**Matching the volume per atom of SnSe2 (CdI2 type) to a target by changing the strain along [1-100] under uniaxial stress**

At which strain along [1-100] under uniaxial stress does the volume per atom of SnSe2 (CdI2 type) reach 26.419 Å³, within 0.010 Å³? We answer this with r2SCAN+rVV10 calculations in VASP 6.6.1. The choice of setting is limited to 0, +0.5, +1 and +1.5 %.

At 0 %, the first run gives 26.393 Å³.

The value so far is too low. Since stretching a crystal usually gives it more volume, the next setting is +0.5 %. It gives 26.442 Å³.

0 % and +0.5 % are neighbours, and the target of 26.419 Å³ falls between their results. Neither is within the tolerance. No setting meets the target. The nearest result is 26.442 Å³, from +0.5 %. Linear interpolation puts the target at about +0.27 %.